Runs with LDA in the unnamed code are used to locate the biaxial strain in the (010) plane at which the mean nearest-neighbour distance of Fe3CoB2 (Fmm2) equals 2.0764 Å, within 0.0020 Å. Only the following settings are open for runs: -1.6, -0.8, 0, +0.8 and +1.6 %.

Starting at 0 %, the result is 2.0842 Å. The value is too high. Stretching a crystal usually moves its atoms apart, so the search moves to -0.8 %, which gives 2.0756 Å. That meets the target 2.0764 Å within tolerance. Search stopped after two runs.